Calculations with PET-MAD-S 1.6, done in UPET, are used to find the strain along [0001] under uniaxial stress at which the volume per atom of ZrMoN2 (P-6m2) comes to 10.993 Å³, within a tolerance of 0.010 Å³. For reference, the available settings are -1.2, 0, +1.2 and +2.4 %, and no others.

At +1.2 %, the first calculation yields 10.915 Å³.

A value that is too low calls for a change of setting, and stretching a crystal usually gives it more volume. The next choice is +2.4 %, with a result of 10.998 Å³. That is close enough to the target of 10.993 Å³, and the search stops here.